Target: a mean nearest-neighbour distance of 2.3760 Å for SiGe (P-6m2), within 0.0040 Å. Setting: biaxial strain in the (10-10) plane. Method: r2SCAN in GPAW 26.7.0. Calculations are available only at -3.6, -2.4, -1.2 and 0 %.

The first run, at -2.4 %, gives 2.3491 Å. The value so far is too low. Since stretching a crystal usually moves its atoms apart, the next run uses 0 %. It gives 2.3857 Å. A straight line through the last two points meets the target near -0.6 %. We take -1.2 %, the nearest setting, which gives 2.3670 Å. No setting meets the tolerance. The target of 2.3760 Å lies between the results for -1.2 % and 0 %, two neighbouring settings. The closer one is -1.2 %, with 2.3670 Å. A straight line between the two results reaches the target near -0.6 %.